### Tuning the minimum direct gap of MgZnTe2 (P3m1) by biaxial strain in the (11-20) plane

The question is which biaxial strain in the (11-20) plane brings the minimum direct gap of MgZnTe2 (P3m1) to 1.097 eV, within 0.020 eV. Each run uses PBE in FLEUR. Structural relaxation used a different method, PBEsol. The search is limited to runs at 0, +1.5, +3 and +4.5 %.

The first run, at +1.5 %, gives 1.239 eV.

The value exceeds the target, and the right direction is not yet clear. At 0 %, the result is 1.356 eV.

The last two runs, joined by a straight line, point to about +3.3 %. +3 % is the closest available and gives 1.093 eV.

The result lies within tolerance, and the search is complete after three runs.